Objective: the biaxial strain in the (0001) plane at which ScGa2InO6 (R3) has a band gap of 2.85 eV, to within 0.02 eV. Method: LDA as implemented in CP2K. Input structures were relaxed with PBEsol in a separate step. Calculations are available only at the following settings: -1.5, -0.75, 0, +0.75 and +1.5 %.

The first setting, 0 %, yields 2.77 eV. The value falls short of the target, and the direction of change is not yet known. A run at +1.5 % gives 2.57 eV. From a straight line through the last two runs, the target lies at about -0.60 %. The run at -0.75 %, the closest available setting, gives 2.84 eV. With this result inside the tolerance, the search concludes after three runs.